Biaxial strain in the (100) plane and the volume per atom of P2Te3 (Pnma): locating a target value

We want the volume per atom of P2Te3 (Pnma) to be 25.185 Å³, within 0.050 Å³. The question is which biaxial strain in the (100) plane gives this. Calculations with PBE+D3(BJ) in GPAW answer it. The allowed settings are -3, -2, -1 and 0 %. We cannot run a calculation at any other setting.

We start at 0 %. The result is 25.543 Å³. We have a value that is too high. It is known that stretching a crystal usually gives it more volume. This points to -2 % as the next setting. That run gives 24.898 Å³.

By a linear estimate, the target is reached at about -1.1 %. We take -1 %, the nearest setting. The run gives 25.195 Å³. The target of 25.185 Å³ is reached within the tolerance. The search ends after three runs.